### Which value of the biaxial strain in the (0001) plane brings Ba2LaTaO6 (R-3) to the wanted density

To see where the density of Ba2LaTaO6 (R-3) comes to 6.67 g/cm³ within 0.01 g/cm³, I varied the biaxial strain in the (0001) plane and calculated each case with SevenNet-l3i5 in SevenNet. The settings available to me are 0, +1, +2 and +3 %, and nothing in between.

My first run, at 0 %, gave 6.91 g/cm³. The value so far was too high. Since stretching a crystal usually lowers its density, I knew which side to go to, and the next run at +2 % gave 6.76 g/cm³. A straight line through the last two runs reaches the target at about +3.2 %. The nearest setting I could use was +3 %, and it gave 6.67 g/cm³. Close enough to the target, so I stopped here.